## Search among crystals that contain potassium for a crystal with a prescribed effective electron mass

Among 14 crystals that contain potassium, one with an effective electron mass of 0.49 mₑ, within 0.01 mₑ, was sought. The effective electron mass was calculated for one candidate at a time with Quantum ESPRESSO at the PBEsol level.

The band gap of each candidate is known from earlier calculations and is listed below.

```
candidate      structure  band gap (eV)
CsKS        half-Heusler           2.04
KHgTe               C2/m           0.42
K3Li5S4            P-43m           2.75
K2ClF             P4/mmm           5.11
K2CdCl2F2         I4/mmm           3.44
K5AgS3             P-62m           1.15
Cs3KCl4            Pm-3m           4.71
KCaZrBiO6          F-43m           1.53
KAl2TlH8            Cmmm           1.27
K2NaGaAs2           Ibam           0.90
K3LiBr4            Pm-3m           3.99
K2Hg3Pb2S8            C2           0.80
KLiNb2O6             R32           1.95
KLiTa2O6            Pmm2           2.15
```

In earlier results for crystals that contain potassium, candidates with a larger band gap mostly showed a larger effective electron mass as well. The search is directed accordingly. The search was started with CsKS. Its effective electron mass was found to be 0.35 mₑ. A result below the target was obtained, so K3LiBr4 was selected, having a larger band gap of 3.99 eV. The calculation gave 0.40 mₑ. The value falls short of the target. Accordingly, K2ClF, whose band gap is larger at 5.11 eV, was calculated next and yielded 0.50 mₑ. This crystal meets the tolerance and is recorded as the result of the search, which required three runs.